Among 13 crystals that contain niobium, one with a maximum zone-centre phonon frequency without LO shift of 366 cm⁻¹ within 20 cm⁻¹ is sought. Candidates are calculated one after another using PBE in CP2K 2026.2.

From earlier calculations, the candidates have the following values of volume per atom.

| candidate | structure | volume per atom (Å³) |
|---|---|---|
| TaNbC2 | R-3m | 11.1 |
| TaNbC2 | Imm2 | 11.6 |
| ScNbC2 | P4/mmm | 11.6 |
| NbAl2Ni | I-4m2 | 14.8 |
| Zr2NbV2Re | C2/m | 17.8 |
| NbWMo2 | Heusler | 16.4 |
| NbW3 | Cu3Au type | 16.9 |
| HfNbSi2 | R-3m | 18.0 |
| NbSiAs | P4/nmm | 16.4 |
| TaNb | Cmmm | 18.3 |
| LaNbC2 | P4/mmm | 15.0 |
| TaNbP2 | Imm2 | 16.0 |
| Nb2Se5 | Cmmm | 30.1 |

The choice of candidates rests on a trend seen in earlier results for crystals that contain niobium, where a larger volume per atom mostly comes with a lower maximum zone-centre phonon frequency without LO shift. The first candidate is Nb2Se5, with a maximum zone-centre phonon frequency without LO shift of 233 cm⁻¹. As the result falls short of the target, the next candidate has a smaller volume per atom. This is TaNb, at 18.3 Å³, which gives 161 cm⁻¹. With TaNb, the result moves away from the target, which shows that the volume per atom is not all that counts. The search is continued. A result below the target calls for a crystal with a smaller volume per atom. The next candidate, TaNbC2 (Imm2) (11.6 Å³), gives 539 cm⁻¹. By a linear estimate, the target corresponds to a volume per atom of about 14.7 Å³. NbAl2Ni, whose volume per atom of 14.8 Å³ is nearest among the remaining candidates, yields 359 cm⁻¹. The result matches the target of 366 cm⁻¹ within the tolerance, so this is the crystal that was looked for.